Which of 9 crystals of three elements has a formation energy of -0.32 eV/atom, within 0.06 eV/atom? Candidates are calculated one at a time with PBEsol in VASP.

Each candidate is listed with its known mean atomic mass:

\begin{tabular}{lrr}
\hline
candidate & structure & mean atomic mass (u) \\
\hline
NaAgO & I4/mmm & 49.0 \\
HfSnTe4 & P-4m2 & 134.6 \\
Al2InP3 & P3m1 & 43.6 \\
K4HCl3 & Pm-3m & 33.0 \\
YMnGa & P4/nmm & 71.2 \\
Y3As2P & Immm & 74.6 \\
Ti3CN2 & C2/m & 30.6 \\
LuMnHg2 & P4/mmm & 157.8 \\
Hg4TeS3 & P-43m & 128.3 \\
\hline
\end{tabular}

For crystals of three elements, the formation energy is mostly higher where the mean atomic mass is higher, according to earlier results. The next candidate is chosen on this basis.

The first candidate is NaAgO, with a formation energy of -0.82 eV/atom. Too low. A candidate with a higher mean atomic mass is next, Y3As2P (74.6 u), which gives -1.61 eV/atom. The result for Y3As2P moved away from the target, against the rule of thumb, so mean atomic mass is not all that counts. The search continues. Since the value is too low, the next candidate is LuMnHg2, whose mean atomic mass is higher (157.8 u). Result: -0.11 eV/atom. From a straight line through the last two runs, the target lies near a mean atomic mass of 146.2 u. HfSnTe4 (134.6 u) is nearest among the rest and gives -0.27 eV/atom. With this crystal the target -0.32 eV/atom is met, and the search ends after four runs.